Target: minimum direct gap of GeSn2Se6 (C2/m) equal to 0.745 eV, within 0.005 eV. The biaxial strain in the (001) plane needed is found from mBJ calculations in VASP 6.6.1. Relaxation of the structures had been done with PBE+D3(BJ) in advance. No settings other than -2.4, -1.2, 0 and +2.4 % can be run.

A first run at 0 % gives 0.693 eV. Result too low. A second setting, -2.4 %, is tested to fix the direction. It gives 0.743 eV. This is within the tolerance, and the search ends.